The question is which of 12 crystals of space group Pm has an effective electron mass of 0.095 mₑ, within 0.010 mₑ. Candidates were calculated one after another with LDA using GPAW 26.7.0. The geometries were taken from an earlier relaxation with PBEsol. The following table gives the minimum direct gap of the candidates, taken from earlier calculations.

```
candidate	minimum direct gap (eV)
Mg2Zn2Te3Se	0.6
Mg2ZnCdTe4	1.1
Ga5In3N8	0.9
Cd2SeS	0.5
Al8SbAs7	1.1
Mg2ZnCdS4	1.9
Ga3AlN4	2.6
Al8As5P3	1.3
BaPbC2S2N2Cl2	2.8
Si2PbN4	0.8
YAl4Ga3N8	2.7
AlGa2BN4	3.1
```

Earlier results for crystals of space group Pm show that those with a larger minimum direct gap mostly have a larger effective electron mass. This relation was used to guide the choice of candidates.

1. For Cd2SeS, the first candidate, the calculation gave 0.066 mₑ.
2. This result is too low, so a candidate with a larger minimum direct gap was taken next: Mg2Zn2Te3Se, with a minimum direct gap of 0.6 eV. It gave 0.098 mₑ.

The search was accordingly concluded, this crystal being the one that was looked for.